Finding the wanted net spin moment per atom among crystals that contain copper

I search 10 crystals that contain copper for a net spin moment per atom of 0.49 μB, within 0.02 μB. Each candidate gets its own optB86b-vdW calculation in VASP. These values use structures that I first relax with PBEsol.

The density of states near the Fermi level of each candidate is known from earlier calculations and appears in the table below.

| candidate | DOS within 0.2 eV of the Fermi level (states/eV per atom) |
|---|---|
| AlFeCu3Pd3 (P-4m2) | 0.61 |
| NiCu (WC type) | 0.84 |
| MnCu2SnSe4 (I-42m) | 0.21 |
| MnCu2SnTe4 (I-42m) | 0.29 |
| MnCu2SnS4 (I-42m) | 0.15 |
| CsCoCuS2 (I-4m2) | 0.81 |
| CoCu (WC type) | 1.05 |
| Co2NiCu3 (P-3m1) | 1.04 |
| TiCu (Pmma) | 1.06 |
| Ti2CoCu (P4/mmm) | 1.34 |

Earlier results for crystals that contain copper show that those with a higher density of states near the Fermi level mostly have a smaller net spin moment per atom, and I use that to guide the choice.

I start with Ti2CoCu, which gives 0.00 μB. Since the result lies below the target, I pick AlFeCu3Pd3, whose density of states near the Fermi level is lower at 0.61 states/eV per atom. It gives 0.44 μB. The value is too low. Next is MnCu2SnTe4, with a lower density of states near the Fermi level of 0.29 states/eV per atom, and it gives 0.56 μB. After three runs, the search ends without a match. The results so far and the rule behind the search point to a crystal with a density of states near the Fermi level between 0.29 states/eV per atom and 0.61 states/eV per atom, but none of the untried candidates lies in that range. The closest value comes from AlFeCu3Pd3, at 0.44 μB.